The target is a volume per atom of 30.3 Å³ for HgSnTeSe (Pmm2), within 0.1 Å³. The setting to vary is the strain along [001] under uniaxial stress. Each run uses MACE-MPA-0 in MACE. The available settings are -3, -2, -1 and 0 %. No others can be used.

The first run is at 0 %. It gives 30.9 Å³. The value so far is too high. We know that stretching a crystal usually gives it more volume. The next setting is therefore -2 %. It gives 30.6 Å³.

Right direction, too small a step. The next run goes further, to -3 %. It returns 30.4 Å³. This matches the target of 30.3 Å³ within the tolerance. The search ends after three runs.